The question addressed here is the pressure needed for the mean nearest-neighbour distance of AlGaAu2S4 (I-4) to reach 2.3212 Å within 0.0030 Å. It is answered by PBE calculations run in VASP 6.6.1. Calculations are available only at 0, 1.5, 3, 4.5 and 6 GPa.

The first run, at 1.5 GPa, gives 2.3366 Å.
So far the value is too high. It is known that pressure usually brings the atoms closer together. The next run accordingly used 3 GPa and obtained 2.3231 Å.
This lies within the tolerance, and the search ends after two runs.